The question is this. At which share of In replaced by Sc does the lattice parameter a of GaInN2 (Cm) reach 12.3370 Å, within 0.0200 Å? Calculations with PET-MAD-S 1.6 in UPET will answer it. Calculations are available only at the following settings: 0, 25, 50, 75 and 100 %.

The first setting is 75 %. It gives 12.1083 Å. The value is below the target. The direction to move is not yet known, so we try 50 %. The result is 12.1941 Å. Drawing a straight line through the last two points, we expect the target near 8 %. The run at 0 %, the nearest setting, gives 12.3359 Å. This lies within the tolerance of the target, so the search ends.